# Selecting among crystals of three elements by effective electron mass

The question is which of 11 crystals of three elements has an effective electron mass of 0.261 mₑ, within 0.020 mₑ. The effective electron mass is calculated with GLLB-SC in GPAW, for one candidate at a time. All structures had first been relaxed with r2SCAN+rVV10. Earlier calculations give the minimum direct gap for every candidate. They are listed below.

```
candidate         minimum direct gap (eV)
IrTe6Br3 (R-3c)                       1.9
Ge7SnSe8 (Cm)                         1.5
Sn4Se3S (Pm)                          1.4
W4TeS7 (R3m)                          2.1
Sc2Ge2S5 (P-3m1)                      1.5
SnICl (Pnma)                          3.9
GeICl (Pnma)                          3.9
Al3B4N7 (Cm)                          5.8
MgSnS2 (P4/nmm)                       2.1
GaBN2 (P-62m)                         4.9
AlB2N3 (Cm)                           5.1
```

For crystals of three elements, a larger minimum direct gap mostly goes with a larger effective electron mass. The search uses this as a guide.

The search begins with W4TeS7, which gives 0.603 mₑ. Since this is too high, Sn4Se3S is chosen next. Its minimum direct gap, 1.4 eV, is smaller. It gives 0.238 mₑ. Since this is too low, Ge7SnSe8 is chosen next. Its minimum direct gap, 1.5 eV, is larger. It gives 0.261 mₑ. The value is close enough to 0.261 mₑ. This crystal is therefore the answer.